Finding the pressure for a set Fermi velocity in ZrTaGe2 (Pmm2)

This entry finds the pressure at which the Fermi velocity of ZrTaGe2 (Pmm2) reaches 5.52 ×10⁵ m/s, within 0.01 ×10⁵ m/s. Calculations with LDA in GPAW supply each value. Runs are possible at 0, 2.5, 5 and 10 GPa only.

The first run, at 0 GPa, gives 5.37 ×10⁵ m/s.

The first result, from a setting at the end of the range, lies below the target. The remaining settings all lie on one side, and the search picks 5 GPa from them. This run returns 5.52 ×10⁵ m/s.

This result is close enough to 5.52 ×10⁵ m/s, and the search ends after two runs.